The question here is which biaxial strain in the (001) plane brings the mean nearest-neighbour distance of LiGeBO4 (I-4) to 1.599 Å, within 0.001 Å. We answer it with PBEsol calculations in the unnamed plane-wave code. Runs are possible at -2.4, -1.2, 0, +1.2 and +2.4 %, and at no other settings.

At 0 %, the first calculation comes out at 1.590 Å.
The value so far is too low. Since stretching a crystal usually moves its atoms apart, the next setting to try is +2.4 %, which gives 1.599 Å.
With this result inside the tolerance, the search is complete after two runs.